Question for this entry: at which share of N replaced by B does the lattice parameter c of TaNbN2 (Imm2) come to 5.12 Å (within 0.01 Å)? I answer it with r2SCAN runs in the unnamed plane-wave code. I can only run the calculations at 0, 5, 12.5 and 25 %.

At 25 % the result is 5.21 Å. My starting point was already at the end of the range, and the result there was too high. That leaves only one direction to go, so the next run was 12.5 %, which gave 5.16 Å. The last step went the right way but not far enough, so I went further, to 5 %. It gives 5.12 Å. That matches 5.12 Å within tolerance. Done.

For the record, these are all the runs in the order they were made.

```
share replaced (%)  c (Å)
25                   5.21
12.5                 5.16
5                    5.12
```